Let us find the share of O replaced by Cl at which Ba2PbO4 (I4/mmm) reaches a lattice parameter c of 13.7871 Å, to within 0.0300 Å. We try settings one at a time, calculating each with VASP at the PBEsol level. For this exercise, a calculation can be done at 0, 5, 12.5 and 25 %, but not in between or beyond these values.

At 5 %, the first calculation gives 13.3069 Å. We are below the target and need a second point to find the direction. At 12.5 %, the result is 13.3178 Å. Since the last change went the right way but not far enough, the next setting is 25 %. It gives 13.7784 Å. We are within the tolerance now, and the search stops.